The question addressed here is which strain along [0001] under uniaxial stress yields a density of 13.286 g/cm³ for Cu2Au (CdI2 type), within 0.006 g/cm³. It is answered by PET-OMAD-S calculations in UPET 0.3.1. The settings accessible to the calculations are restricted to -3, -2, -1 and 0 %.

A first run at 0 % gives 13.194 g/cm³.

It is known that stretching a crystal usually lowers its density. With the value so far too low, -2 % was therefore calculated next, giving 13.283 g/cm³. This result meets the target within the tolerance. The search was accordingly concluded, two runs having been made in all.